There are 11 films with (10-10) faces to choose from. The target is a surface energy of 2.36 J/m², with a tolerance of 0.09 J/m². The candidates are calculated one after another with PBE in the unnamed plane-wave code.

The table below lists the mean nearest-neighbour distance of each candidate. These values come from earlier calculations.

```
candidate          crystal structure    film  mean nearest-neighbour distance (Å)
Cs2BrCl(10-10)                  R-3m   4.4 Å                               3.2891
SiO2(10-10)                   P3_121  11.6 Å                               1.5913
TiAgGe(10-10)                  P-62m   5.8 Å                               2.6195
NbAl5(10-10)                  P6_322   8.7 Å                               2.7308
Na3LiI4(10-10)                  R-3m   3.9 Å                               2.8696
Sc2VN3(10-10)                  P-3m1   5.3 Å                               1.9965
ZnO(10-10)                  wurtzite   8.5 Å                               1.9222
Ni3W2Si(10-10)              P6_3/mmc   8.2 Å                               2.4202
HfAl2(10-10)                P6_3/mmc   9.1 Å                               2.7288
CoPdO2(10-10)                   R-3m   5.0 Å                               1.8730
Li2MgZnAg4(10-10)               R-3m   6.6 Å                               2.6814
```

The choice of candidate follows earlier results. For films with (10-10) faces, the surface energy mostly falls as the mean nearest-neighbour distance rises. For the first run, I chose Cs2BrCl(10-10). Its calculated surface energy is 0.17 J/m². This result is too low. So the next candidate should have a smaller mean nearest-neighbour distance. I chose Sc2VN3(10-10), with a mean nearest-neighbour distance of 1.9965 Å. It gives 2.23 J/m². A linear estimate from the last two results gives a mean nearest-neighbour distance of about 1.9149 Å. The closest remaining candidate is ZnO(10-10), at 1.9222 Å. Its result is 0.83 J/m². The result for ZnO(10-10) moved away from the target, against the rule of thumb. So the mean nearest-neighbour distance is not all that counts. The search continues. Since the value is too low, the search moves to a smaller mean nearest-neighbour distance. The next candidate is SiO2(10-10), with 1.5913 Å. It gives 2.36 J/m². This crystal meets the target. No further candidates need to be checked.